For 17 films with (110) faces that contain ruthenium, the work function is calculated with PBEsol in VASP, candidate by candidate, until one reaches 3.930 eV within 0.040 eV.

The following table lists the mean nearest-neighbour distance for each candidate, taken from earlier calculations.

| candidate | crystal structure | film | mean nearest-neighbour distance (Å) |
|---|---|---|---|
| FeRu2Sn(110) | Heusler | 8.7 Å | 2.5649 |
| NiPt2RuSi4(110) | – | 9 Å, Ru at the surface | 2.3547 |
| AlCoNiRu(110) | F-43m | 4.1 Å | 2.4304 |
| TiAlNiRu(110) | P4mm | 6.4 Å | 2.4914 |
| Fe3Ni5Ru2(110) | – | 9 Å, Ru at the surface | 2.4488 |
| AlRu(110) | CsCl type | 12.6 Å | 2.5668 |
| Co3IrRu(110) | I4mm | 3.7 Å | 2.3555 |
| AgIrRu2(110) | – | 8 Å, Ag at the surface | 2.6141 |
| Ni2IrRuSi4(110) | – | 8 Å, Ir at the surface | 2.4371 |
| V2RuMo(110) | Heusler | 8.5 Å | 2.5178 |
| TiCuRuW(110) | P4mm | 4.4 Å | 2.5514 |
| TiRu2Sn(110) | Heusler | 8.8 Å | 2.5710 |
| Li2Hf3Ru5(110) | – | 11 Å, Li at the surface | 2.6442 |
| TiRu2W(110) | P4/mmm | 12.5 Å | 2.5843 |
| TiNbRu2(110) | P4/mmm | 8.6 Å | 2.6031 |
| Al4CoPtRu2(110) | P4/mmm | 10.5 Å | 2.5033 |
| ZnCoRuGe(110) | F-43m | 6.2 Å | 2.4664 |

The choice of candidate follows a trend from earlier results for films with (110) faces that contain ruthenium: where the mean nearest-neighbour distance is larger, the work function is mostly smaller.

The first candidate is TiRu2W(110), with a work function of 4.617 eV. The result lies above the target. Next is Li2Hf3Ru5(110), whose mean nearest-neighbour distance of 2.6442 Å is larger, and the calculation gives 3.943 eV. The value meets the target 3.930 eV within the tolerance, so this crystal is the result of the search.